I need the share of Ga replaced by In at which Ga6As5P (Cm) has a lattice parameter b of 11.932 Å, with a tolerance of 0.050 Å. To find it I ran r2SCAN calculations in VASP at several settings. I can run the calculation at 0, 16.7, 50, 83.3 and 100 % and at no other setting.

Starting point: 16.7 %, with a result of 12.103 Å. This is above the target, but one run alone does not show the trend. The second run, at 50 %, gives 12.419 Å. Moving that way took the result further from the target. At 0 %, on the other side, I get 11.940 Å. This is close enough to the target of 11.932 Å, and the search ends after three runs.